At which biaxial strain in the (010) plane does the density of Ge4Sn (R3m) come to 5.224 g/cm³, within 0.010 g/cm³? We answered this with PBE calculations in CP2K 2026.2. Only -1.2, 0, +1.2 and +2.4 % are available as settings for the runs.

A first calculation at 0 % yields 5.131 g/cm³. The current result is too low. Because stretching a crystal usually lowers its density, the search moved to -1.2 %, which gave 5.221 g/cm³. The target was 5.224 g/cm³, and this result is within the tolerance. The search ended after two runs.